At what share of In replaced by Ga would the band gap of In2O3 (R-3c) reach 1.27 eV, within 0.07 eV? Calculations with PBE in SIESTA were used to find out. Only a fixed set of settings was available for the simulations: 0, 25, 50, 75 and 100 %.

A first calculation at 25 % yielded 0.91 eV. Too low, and with only one point the direction was unknown. A second run at 75 % gave 1.62 eV.

Drawing a straight line through the two latest results suggested about 50 %. The nearest setting, 50 %, gave 1.24 eV. This result fell within the tolerance, so no further runs were needed. In all, the search took three runs.

The table that follows records all the runs in the order they took place.

| share replaced (%) | band gap (eV) |
|---|---|
| 25 | 0.91 |
| 75 | 1.62 |
| 50 | 1.24 |